At which pressure does the lattice parameter b of Co4Ni5Cu3 (Pmm2) reach 3.44 Å, within 0.01 Å? We answer this with a series of EAM calculations in LAMMPS 22 Jul 2025. Runs were possible at 0, 5, 10, 15 and 20 GPa and at no other settings, which limits the question to these points.

Starting at 0 GPa, the calculation returns 3.55 Å. The value so far was too high. Because pressure usually shortens the lattice parameters, the next run used 10 GPa, which gave 3.49 Å. From the last two runs, a linear estimate puts the target at roughly 18.3 GPa. At 20 GPa, the closest setting available, the result is 3.44 Å. This meets the target of 3.44 Å within the tolerance, and the search stops.

Taken together, the runs form the sequence shown in the table below, from first to last.

```
pressure (GPa)  b (Å)
0                3.55
10               3.49
20               3.44
```